Finding the biaxial strain in the (0001) plane that gives LaAl2BiO6 (R32) a set band gap

At which biaxial strain in the (0001) plane does the band gap of LaAl2BiO6 (R32) come to 3.162 eV, within 0.009 eV? We find out with r2SCAN in the unnamed code. We restrict the search to the settings we can compute, which are -1, 0, +1 and +2 %.

We start at 0 %. The result is 3.219 eV. This is above the target. We do not yet know the direction, so a second run at +1 % follows. It yields 3.156 eV. This meets the target of 3.162 eV. The search ends. The runs bracket the target. Interpolation places exactly 3.162 eV near +0.90 %.